# Screening of carbon-doped crystals that contain nitrogen for a target substitution energy

A substitution energy of 2.26 eV, to within 0.10 eV, is sought among 14 carbon-doped crystals that contain nitrogen. One candidate at a time is calculated with r2SCAN in the unnamed plane-wave code. Earlier calculations have given the change in volume per atom for every candidate. These values are collected below.

| candidate | crystal structure | defect | change in volume (%) |
|---|---|---|---|
| Zr5HfN6 | P2/m | C-doped, cell of 24 atoms | 0.683 |
| MgGeN2 | R-3m | C-doped, cell of 28 atoms | 1.328 |
| Y3AlN4 | R-3m | C-doped, cell of 32 atoms | 0.848 |
| Si5GeN8 | Pm | C-doped, cell of 42 atoms | 0.893 |
| TaNbN2 | P-6m2 | C-doped, cell of 48 atoms | 0.145 |
| Ge3N4 | I-43d | C-doped, cell of 28 atoms | 1.081 |
| Sc2GaIn2N5 | R3m | C-doped, cell of 40 atoms | 0.632 |
| AlIn5N6 | P3m1 | C-doped, cell of 36 atoms | 0.438 |
| Ti2BrN | P-6m2 | C-doped, −1% biaxial strain in the (0001) plane, cell of 36 atoms | 0.152 |
| Cr2N | P-31m | C-doped, cell of 27 atoms | 0.398 |
| Zr2HfTi2N5 | Cm | C-doped, cell of 30 atoms | 0.492 |
| ScGa2N3 | P6_3mc | C-doped, cell of 48 atoms | 0.478 |
| Sc3HfN4 | Pm-3m | C-doped, cell of 32 atoms | 0.742 |
| YSc2In2N5 | Imm2 | C-doped, cell of 30 atoms | 0.905 |

Earlier results for carbon-doped crystals that contain nitrogen show that a larger change in volume per atom mostly goes with a higher substitution energy. This is used to guide the choice of candidates.

1. For C-doped Zr2HfTi2N5, the first candidate, a substitution energy of 1.60 eV is calculated.
2. The value falls short of the target. Next, C-doped Zr5HfN6 is chosen for its larger change in volume per atom (0.683 %), and 1.35 eV is obtained.
3. Contrary to the rule of thumb, the result for C-doped Zr5HfN6 moved away from the target. The change in volume per atom is therefore not a sufficient guide, and the search is continued. As the value lies below the target, C-doped YSc2In2N5 is selected, having a larger change in volume per atom of 0.905 %. It gives 3.70 eV.
4. A straight line through the last two results puts the target at a change in volume per atom of about 0.769 %. Of the remaining candidates, C-doped Sc3HfN4 comes nearest (0.742 %) and gives 2.36 eV.

This is the crystal that was sought, and the search ends after four runs.